Calculations with PW91 in SIESTA locate the thickness of a film with (001) faces at which the ionisation energy of Mg2ZnO3 (Immm) comes to 3.554 eV, accepting a deviation of 0.030 eV. We compute this quantity only at 4.5, 9.1, 13.6 and 18.1 Å.

A first calculation at 9.1 Å gives 4.101 eV. This is too high, and a single run does not show which way to go, so we add a second run at 18.1 Å, which gives 4.104 eV. The last step goes the wrong way, so we move to 4.5 Å, on the other side, which gives 3.574 eV. The result meets the tolerance, and no further runs are needed.